Question: which of 12 crystals of three elements has an effective hole mass of 0.65 mₑ, within 0.04 mₑ? We calculate the effective hole mass one candidate at a time, using HSE06 in VASP 6.6.1. All calculations start from structures relaxed with PBEsol.

Earlier calculations give the band gap of each candidate. The table below lists them.

```
candidate	structure	band gap (eV)
Cs2PtCl6	Fm-3m	3.43
Hg6TeS5	P31m	0.31
ZnCd3Te4	P-43m	1.74
CaTiO3	Amm2	3.83
CaTiN2	I-42d	3.82
LiHS	Pmc2_1	4.68
ZnCd3S4	P-43m	2.42
PbTiO3	Amm2	3.04
ZnCd3Se4	P-43m	1.73
Zn2GeO4	spinel	3.37
Mg3ZnTe4	Cm	2.61
AgHS	Pmc2_1	2.19
```

Among crystals of three elements, a larger band gap mostly goes with a larger effective hole mass. This comes from earlier results. It helps us pick the next candidate.

We start with Cs2PtCl6. The result is 3.75 mₑ. The result is above the target. The next candidate should have a smaller band gap. We take ZnCd3Se4, whose band gap is 1.73 eV, and get 0.28 mₑ. Drawing a straight line through the last two results gives a band gap of about 1.91 eV. We pick ZnCd3Te4, whose band gap of 1.74 eV is closest. It gives 0.23 mₑ. With ZnCd3Te4, the value moved away from the target. This shows that the band gap is only a rough guide. Since the value is too low, we look for a larger band gap. AgHS has 2.19 eV. It gives 0.66 mₑ. This is the crystal the search was after. It took four runs to find it.